## Matching a target minimum direct gap within a set of crystals that contain phosphorus

Our target is a minimum direct gap of 1.7 eV, within 0.1 eV, among 11 crystals that contain phosphorus. Candidates are calculated one at a time with PBE+D3(BJ) in CP2K. Structural relaxation was carried out separately, with PBEsol, ahead of these calculations. Below, the candidates are listed together with their known mean atomic mass.

```json
[
  {"candidate": "AlGa2P3 (I-4m2)", "mean atomic mass (u)": 43.2},
  {"candidate": "In5As2P3 (I-4m2)", "mean atomic mass (u)": 81.7},
  {"candidate": "Al4Ga2As5P (P3m1)", "mean atomic mass (u)": 54.4},
  {"candidate": "AlGa2As2P (Pm)", "mean atomic mass (u)": 57.9},
  {"candidate": "In5As2P3 (Cm)", "mean atomic mass (u)": 81.7},
  {"candidate": "Al2AsP (Cc)", "mean atomic mass (u)": 40.0},
  {"candidate": "Ga3AsP2 (Cm)", "mean atomic mass (u)": 57.7},
  {"candidate": "AlGaInP3 (Imm2)", "mean atomic mass (u)": 50.7},
  {"candidate": "AlGaIn4P6 (Cm)", "mean atomic mass (u)": 61.8},
  {"candidate": "AlGa5P6 (Pm)", "mean atomic mass (u)": 46.8},
  {"candidate": "In6AsP5 (C222)", "mean atomic mass (u)": 76.6}
]
```

We are guided by earlier results for crystals that contain phosphorus, in which a higher mean atomic mass mostly came with a smaller minimum direct gap.

1. First in line is AlGaInP3. Its minimum direct gap is 1.5 eV.
2. Since the value is too low, the next candidate should have a lower mean atomic mass. We chose AlGa2P3, with 43.2 u, and found 1.8 eV.

This is close enough to 1.7 eV to satisfy the tolerance, and we take this crystal as the result.